Search over biaxial strain in the (111) plane for a wanted in-plane stress of Sr (bcc)

For Sr (bcc), the biaxial strain in the (111) plane was sought at which the in-plane stress equals -0.47 GPa, within 0.04 GPa. The answer was obtained from r2SCAN calculations in VASP. Only -1.5, -0.75, +0.75 and +1.5 % are available as settings for these runs.

A value of -0.22 GPa was obtained from the first run, at -0.75 %.

The run so far gave a value that is too high, and more stretching needs more tensile stress. This points towards -1.5 %, which was run next and gave -0.46 GPa.

The target of -0.47 GPa is met within the tolerance, so no further runs were needed.